## The biaxial strain in the (001) plane needed for a target volume per atom in Nb3AsP2 (Cm)

The question for this entry: at which biaxial strain in the (001) plane does the volume per atom of Nb3AsP2 (Cm) reach 16.477 Å³, within 0.050 Å³? We answer it with PET-MAD-S 1.6 calculations in UPET. Calculations can be done at 0, +1.5, +3 and +4.5 %, and at no other setting.

The first run, at +1.5 %, gives 16.791 Å³.

Our last value was too high, and since stretching a crystal usually gives it more volume, we know where to look next. The run at 0 % gives 16.499 Å³.

The result lies within the tolerance, and we stop the search at this point.